Calculations with r2SCAN in VASP are carried out on 11 crystals that contain arsenic, one at a time, to find one with a minimum direct gap of 1.567 eV, within 0.080 eV. The atomic positions and cell parameters were fixed at the result of a preceding relaxation with PBEsol. For all candidates, the mean atomic mass is available in advance. The values are as follows.

| candidate | structure | mean atomic mass (u) |
|---|---|---|
| Ga2In3AsP4 | Imm2 | 68.27 |
| Na2NbAsO6 | R32 | 30.98 |
| In5SbAs2P2 | Imm2 | 90.77 |
| AlIn4AsP4 | Imm2 | 68.51 |
| Al3In2As5 | I-4m2 | 68.52 |
| GaIn2As3 | I-4m2 | 87.35 |
| AlGa2AsP2 | I-4m2 | 50.55 |
| Al2In2As3P | R3m | 67.42 |
| AuAsO2 | R-3m | 75.97 |
| Li16Ta2As8O | R-3 | 40.31 |
| Al2GaAs3 | P3m1 | 58.08 |

Previous calculations on crystals that contain arsenic show a tendency for the minimum direct gap to be smaller when the mean atomic mass is higher. This tendency informs the choice of the next candidate.

The search begins with In5SbAs2P2. Its minimum direct gap is calculated to be 0.231 eV.

As the result is too low, a candidate with a lower mean atomic mass is taken next. For Al2GaAs3 (58.08 u), the calculation gives 1.577 eV.

This crystal is therefore the one sought, and the search ends after two runs.